The task: find, among 17 crystals that contain chromium, a crystal whose formation energy equals −1.51 eV/atom to within 0.06 eV/atom. PBEsol calculations in Quantum ESPRESSO handle one candidate at a time.

For each candidate, the table gives the mean nearest-neighbour distance known from earlier calculations.

| candidate | structure | mean nearest-neighbour distance (Å) |
|---|---|---|
| TiVCrN3 | P-3m1 | 2.0459 |
| Cr5FeTe3Se3 | P3m1 | 2.6100 |
| ZrHfCrN3 | P3m1 | 2.1568 |
| Cr4Sn2CN | P-3m1 | 2.1813 |
| MnCrN2F2 | Cmmm | 1.8851 |
| CuCrO2 | R-3m | 1.8686 |
| ZrCrCN | R3m | 2.1355 |
| Cr2MoO9 | Cmmm | 1.8021 |
| MnCr3Si4 | R3 | 2.2869 |
| CrAlRu2 | Heusler | 2.5561 |
| CrB | I4_1/amd | 1.9533 |
| Cr5Te3S5 | Cm | 2.4475 |
| Cr2AlCuS6 | R3 | 2.3188 |
| HfCrC2 | P4/mmm | 2.1553 |
| Ta4Cr2N3 | C2/m | 2.0490 |
| CrWCN | P3m1 | 2.0800 |
| CaCrCl5 | C2/c | 2.3656 |

For crystals that contain chromium, earlier results link a larger mean nearest-neighbour distance mostly to a higher formation energy. We pick candidates with this in mind. The search begins with HfCrC2 and obtains −0.22 eV/atom. Since the value is too high, we choose Cr2MoO9, with a smaller mean nearest-neighbour distance of 1.8021 Å, and obtain −1.52 eV/atom. With this the target −1.51 eV/atom is reached, and this crystal is our answer. The search uses two runs.